Which of 11 crystals that contain lithium has a bulk modulus of 85.58 GPa, within 5.00 GPa? The bulk modulus is calculated with LDA in the unnamed plane-wave code, one candidate at a time. Earlier calculations give the volume per atom for every candidate, as listed below.

```
candidate  structure  volume per atom (Å³)
Li3PSe2S2       Fmm2                 19.78
LiCoO2          R-3m                  7.59
Li8GeO6       P6_3cm                  8.80
LiCrO2          C2/m                  8.06
LiBiSO        P4/nmm                 15.57
Li2BrCl         R-3m                 17.01
LiAg          P4/mmm                 14.17
Li3PSeS3          Cm                 19.02
LiAg2           P2/m                 15.00
LiNO3           R-3c                  8.71
LiPt7          Fm-3m                 14.27
```

For crystals that contain lithium, previous results suggest a simple guide: where the volume per atom is larger, the bulk modulus is mostly lower. The candidates are picked with this in mind.

1. For LiCoO2, the first candidate, the calculated bulk modulus is 173.15 GPa.
2. The value is too high. A larger volume per atom should help, so LiAg (14.17 Å³) is next. Its result is 58.98 GPa.
3. The value is too low. A smaller volume per atom should help, so Li8GeO6 (8.80 Å³) is next. Its result is 87.64 GPa.

With this result the search is complete, and this is the crystal that was looked for.